The task is to find, among 10 films that contain antimony, one whose ionisation energy is 4.410 eV within 0.030 eV. Calculations use PBE in VASP 6.6.1, one crystal at a time.

Candidates and their mean nearest-neighbour distance, known from earlier calculations:

| candidate | crystal structure | film | mean nearest-neighbour distance (Å) |
|---|---|---|---|
| AlIn4SbP4(010) | Cm | 4.2 Å | 2.475 |
| InSb(11-20) | wurtzite | 4.7 Å | 2.820 |
| In2SbAs(11-20) | P3m1 | 6.8 Å | 2.715 |
| NaSb(001) | P2_1/c | 5.6 Å | 3.041 |
| Ga3SbAsP(010) | Cm | 4.1 Å | 2.402 |
| Al4Sb2AsP(11-20) | R3m | 6.3 Å | 2.509 |
| Al2In3SbAs4(11-20) | R3m | 8.6 Å | 2.576 |
| Al6Ga4Sb5As5(100) | – | 8 Å, Sb at the surface | 2.498 |
| Al3GaSb4(11-20) | R3m | 8.8 Å | 2.683 |
| CdSnSb2(11-20) | R3m | 4.7 Å | 2.787 |

Earlier results for films that contain antimony show that those with a larger mean nearest-neighbour distance mostly have a lower ionisation energy. This guides the choice here.

1. The search starts with AlIn4SbP4(010), which gives 5.363 eV.
2. Too high. Next comes InSb(11-20), with a larger mean nearest-neighbour distance of 2.820 Å, giving 4.990 eV.
3. That is too high, so a crystal with a larger mean nearest-neighbour distance is next: NaSb(001), at 3.041 Å. It gives 3.633 eV.

Outcome: no match. The results and the search rule set a window for mean nearest-neighbour distance from 2.820 Å to 3.041 Å. No untried candidate lies in the window. The closest result was 4.990 eV, for InSb(11-20).